This search determines the biaxial strain in the (0001) plane that brings the volume per atom of In2O3 (R-3c) to 13.35 Å³ (tolerance 0.03 Å³). Each run is a PBE calculation in VASP 6.6.1. Runs are available only at 0, +1.2, +2.4 and +3.6 %.

A first calculation at 0 % yields 13.28 Å³.

Because stretching a crystal usually gives it more volume, a value that is too low calls for a move toward +2.4 %. That run gives 13.60 Å³.

The target falls between 0 % and +2.4 %. A run at +1.2 % gives 13.44 Å³.

Between the adjacent settings 0 % and +1.2 % the result crosses 13.35 Å³, yet neither run is within the tolerance. Of the two, 0 % is closer, giving 13.28 Å³. A linear estimate puts the crossing at about +0.5 %.